We wanted to find the strain along [110] under uniaxial stress at which the density of TaRu3 (Cu3Au type) came to 13.71 g/cm³, within 0.01 g/cm³, and answered this with r2SCAN calculations in GPAW 26.7.0. Calculations were limited to the settings 0, +0.5, +1 and +1.5 %.

A first run was made at 0 %. It gave 13.79 g/cm³. The result so far was too high. Since stretching a crystal usually lowers its density, the next run used +0.5 %, which gave 13.76 g/cm³. A straight line through the last two runs reached the target at about +1.33 %. The nearest available setting was +1.5 %, which gave 13.70 g/cm³. This fell within the tolerance, so the search was complete after three runs.

All runs from this exercise are collected in the following table in the order in which they were made.

```
strain (%),density (g/cm³)
0,13.79
0.5,13.76
1.5,13.70
```